**Setting the density of Al4SbAs3 (Pmm2) through the share of Al replaced by Ga**

We want to know at which share of Al replaced by Ga the density of Al4SbAs3 (Pmm2) comes to 4.062 g/cm³, give or take 0.070 g/cm³. The calculations were done with PET-MAD-S 1.6 in UPET. Keep in mind that we can run it at 0, 25, 50, 75 and 100 %, and at no other setting.

Starting at 25 %, the result was 4.228 g/cm³. This is above the target, but a single run doesn't show which way to move. A second run at 50 % gave 4.601 g/cm³. This was the wrong direction. Trying 0 % on the other side instead gave 3.855 g/cm³. The two neighbouring settings 0 % and 25 % give results on either side of 4.062 g/cm³, and neither is within the tolerance. The better of them is 25 %, with 4.228 g/cm³. A straight line between the two results meets the target at about 14 %, which falls between the available settings.